## Searching crystals that contain carbon for a given minimum direct gap

Which of 10 crystals that contain carbon has a minimum direct gap of 5.4 eV, to within 0.3 eV? The minimum direct gap is calculated with MS2 in GPAW 26.7.0, one candidate at a time. The structures used here were relaxed in advance at the r2SCAN level.

Below are the candidates and their already known mean atomic mass.

<table>
<tr><th>candidate</th><th>mean atomic mass (u)</th></tr>
<tr><td>SiC5 (P3m1)</td><td>14.69</td></tr>
<tr><td>SnC (zinc blende)</td><td>65.36</td></tr>
<tr><td>HfSnC2 (P-4m2)</td><td>80.31</td></tr>
<tr><td>Ba2Li2CS (P-6m2)</td><td>55.44</td></tr>
<tr><td>Si5SnC6 (P3m1)</td><td>27.60</td></tr>
<tr><td>CO2 (P3_221)</td><td>14.67</td></tr>
<tr><td>CO2 (P6_422)</td><td>14.67</td></tr>
<tr><td>SiCO4 (P321)</td><td>17.35</td></tr>
<tr><td>TiSiC2 (Pmc2_1)</td><td>24.99</td></tr>
<tr><td>Si5GeC6 (P3m1)</td><td>23.76</td></tr>
</table>

Earlier results suggest a rule for crystals that contain carbon. Those with a higher mean atomic mass mostly show a smaller minimum direct gap, and the next candidate is picked accordingly.

Starting with CO2 (P6_422), the result is 7.2 eV.

That is too high, so next comes a crystal with a higher mean atomic mass: Si5SnC6, at 27.60 u. It gives 2.8 eV.

On a linear estimate the target needs a mean atomic mass of about 19.96 u. Among the remaining candidates, SiCO4 is closest at 17.35 u. Its result is 6.6 eV.

Joining the last two points with a straight line gives a mean atomic mass near 20.59 u. Si5GeC6, with 23.76 u, is nearest among the rest and gives 3.4 eV.

Nothing suitable turned up in four runs. The guiding rule, applied to the results to date, places the mean atomic mass between 17.35 u and 23.76 u. No untested candidate lies in that interval. The closest value was that of SiCO4, at 6.6 eV.